**A target effective electron mass among crystals of space group Pmm2 that contain selenium**

I wanted one of 14 crystals of space group Pmm2 that contain selenium with an effective electron mass of 0.456 mₑ, within 0.020 mₑ. The candidates were calculated one by one with PBE in CP2K. Earlier calculations give the following band gap for the candidates:

| candidate | band gap (eV) |
|---|---|
| Zn3CdTe2SeS | 0.67 |
| MgCd2SnSe4 | 0.98 |
| Zn2Cd2Te2SeS | 0.42 |
| Zn4Te2SeS | 0.85 |
| BaTiH2Se2 | 0.66 |
| ZnCd3Te2SeS | 0.42 |
| ZnCdSeS | 0.83 |
| W3SeO12 | 0.54 |
| Zn2Cd2TeSe3 | 0.33 |
| Pb2SeS | 0.47 |
| CsLaTeSe | 1.83 |
| MgCd2HgSe4 | 0.42 |
| SrTiSeO2 | 1.21 |
| Ge8Te3Se3S2 | 0.36 |

Looking at earlier results for crystals of space group Pmm2 that contain selenium, those with a larger band gap tend to have a larger effective electron mass. I used that to pick candidates.

First up: MgCd2SnSe4, with an effective electron mass of 0.320 mₑ. That's below the target. Next is SrTiSeO2, whose band gap is larger at 1.21 eV, and it gives 0.466 mₑ. It's within the tolerance, so this is the one. Total: two runs.